For CoNiPdSi6 (Imm2), which strain along [010] under uniaxial stress brings the uniaxial stress to 0.602 GPa, within 0.100 GPa? We calculate it with MACE-MPA-0, using MACE 0.3.16. Only -1.6, -0.8, +0.8 and +1.6 % are possible settings for a run here.

Starting from -0.8 %, we obtain -0.632 GPa.

The value so far is too low. Since more stretching needs more tensile stress, the next setting to try is +1.6 %, and it gives 1.265 GPa.

A linear estimate through the last two runs points to about +0.76 %. We run the nearest setting, +0.8 %, and obtain 0.638 GPa.

This is close enough to 0.602 GPa, within the tolerance. The search ends after three runs.